This section searches 11 gallium vacancies for a defect formation energy of 7.069 eV, with a tolerance of 0.300 eV. The defect formation energy of each candidate is computed in turn with the unnamed plane-wave code at the PBE level.

Earlier calculations provide the outward shift of the neighbours for all candidates, as listed below.

```
candidate	crystal structure	defect	mean outward shift of neighbours (Å)
Ga3AsP2	P3m1	Ga vacancy (next to 4 P), cell of 23 atoms	-0.05
ScGaN2	P-4m2	Ga vacancy, cell of 31 atoms	0.38
Al2GaP3	Cm	Ga vacancy (site 2 of 2), cell of 23 atoms	0.29
Ga3InO6	R3	Ga vacancy (site 1 of 3), cell of 39 atoms	0.23
GaIn3N4	P-43m	Ga vacancy, cell of 31 atoms	0.42
ScGaO3	Cm	Ga vacancy (6-fold site), cell of 29 atoms	0.36
Ga3InSb3As	Amm2	Ga vacancy (next to 2 As and 2 Sb), cell of 31 atoms	-0.15
Al2Ga3As5	R3m	Ga vacancy (site 2 of 3), cell of 39 atoms	-0.19
ScAl3Ga2N6	C2/m	Ga vacancy, cell of 35 atoms	0.11
Ga3Ge2	R-3m	Ga vacancy (next to 6 Ga and 6 Ge), cell of 34 atoms	-0.10
Ga2AsP	P-4m2	Ga vacancy (next to 4 P), cell of 31 atoms	-0.08
```

Earlier results for gallium vacancies show that those with a larger outward shift of the neighbours mostly have a higher defect formation energy. This was used to guide the choice.

The first calculation is for the Ga vacancy in Ga3Ge2 and gives 0.053 eV.

The value is under the target. Next is the Ga vacancy in GaIn3N4, whose outward shift of the neighbours is larger, at 0.42 Å. The result is 6.979 eV.

The result matches the target of 7.069 eV, so this is the crystal sought. The search took two runs.